Task: find the pressure at which the volume per atom of WS2 (R3m) reaches 17.08 Å³, within 0.04 Å³. Each trial is an LDA calculation in VASP 6.6.1. The settings that can be run are 0, 0.5, 1 and 1.5 GPa, and nothing in between.

The first run, at 0 GPa, gives 17.18 Å³.

So far the result is too high, and it is known that pressure lowers the volume per atom. The search therefore continues with 1 GPa and obtains 16.83 Å³.

Next, a linear estimate from the last two runs gives about 0.29 GPa, so the run is made at 0.5 GPa. It gives 16.99 Å³.

Since 17.08 Å³ lies between the results for the adjacent settings 0 GPa and 0.5 GPa, and neither is within the tolerance, no available setting fits. The best we can report is 0.5 GPa, giving 16.99 Å³. Linear interpolation between the two suggests about 0.26 GPa.